We search 10 films with (100) faces that contain oxygen for one with an electron affinity of 7.26 eV, within 0.20 eV, and calculate the electron affinity with HSE06 in VASP 6.6.1 for one candidate at a time. A relaxation with r2SCAN provides the crystal structures for these calculations. The following table collects the band gap of the candidates from earlier calculations.

| candidate | crystal structure | film | band gap (eV) |
|---|---|---|---|
| PbO2(100) | rutile | 10.0 Å | 1.160 |
| HfSiO4(100) | P-42_1m | 9.0 Å | 6.380 |
| ThSiO4(100) | I4_1/amd | 10.7 Å | 5.903 |
| WO3(100) | P4/ncc | 10.5 Å | 2.767 |
| ZrO2(100) | P4_2/mnm | 9.7 Å | 5.578 |
| Sc2O3(100) | C2/m | 5.6 Å | 5.532 |
| Zn2AgBO4(100) | I-42m | 11.8 Å | 2.132 |
| PbHBrO(100) | Pnma | 10.9 Å | 3.821 |
| CuBiSeO(100) | P4/nmm | 3.9 Å | 1.164 |
| TiGeO4(100) | I-4m2 | 7.4 Å | 4.623 |

The search relies on earlier results for films with (100) faces that contain oxygen, in which a larger band gap mostly comes with a smaller electron affinity. Our first calculation, for HfSiO4(100), yields an electron affinity of 2.19 eV. To bring the value up, we take CuBiSeO(100), a crystal with a smaller band gap of 1.164 eV. The result is 3.17 eV. The result is too low, so we move to a crystal with a smaller band gap: PbO2(100), with 1.160 eV. It gives 7.39 eV. This crystal meets the criterion, and the search closes.